### ZrSnSe4 (single layer): the biaxial strain in its plane that gives a chosen maximum zone-centre phonon frequency without LO shift

The maximum zone-centre phonon frequency without LO shift of ZrSnSe4 (single layer) should reach 234 cm⁻¹ within 1 cm⁻¹. The biaxial strain in its plane is varied to find the point. Method: PET-OMat-S, program: UPET. The choice is limited to -2.4, -1.2, 0, +1.2 and +2.4 %. Runs at other settings are not possible.

First setting 0 %. The value comes out as 247 cm⁻¹.

Above target. With one point the trend is unknown, so +2.4 % is tried next. Result: 234 cm⁻¹.

This is within the tolerance. The search ends here.